On the thickness of a film with (11-20) faces required for a given minimum direct gap of ZnHg2SeS2 (P3m1)

Calculations with PBE, performed in GPAW, are used to determine the thickness of a film with (11-20) faces at which ZnHg2SeS2 (P3m1) attains a minimum direct gap of 1.19 eV, to within 0.05 eV. The set of settings at which calculations were possible is limited to 4.2, 6.2, 8.3 and 10.4 Å.

The search begins at 4.2 Å, where the value obtained is 1.71 eV.
A value that is too high at an extreme setting leaves only one direction open. Accordingly, 6.2 Å was examined next, and it gave 1.20 eV.
Since this agrees with the target of 1.19 eV to within the tolerance, the search concludes after two runs.